In this exercise, the biaxial strain in the (0001) plane is varied until the volume per atom of Mg2AsCl (R3m) equals 25.00 Å³ within 0.07 Å³. The values are calculated with PET-OMat-S+D3(BJ) using UPET 0.3.1. Only the settings -3, -1.5, 0, +1.5 and +3 % may be used for runs. Intermediate values are not accessible.

The first run, at +3 %, gives 26.11 Å³. We know from physics that stretching a crystal usually gives it more volume. With the present value too high, the appropriate next setting is +1.5 %, and the calculation there gives 25.67 Å³.

Since the last step moved toward the target without reaching it, we continue to 0 %, where the result is 25.32 Å³. From a linear estimate based on the last two runs, the target should be reached at about -1.4 %. The run at -1.5 %, the nearest possible setting, gives 25.05 Å³. The result is within the tolerance, so the target of 25.00 Å³ is met and no further runs are needed.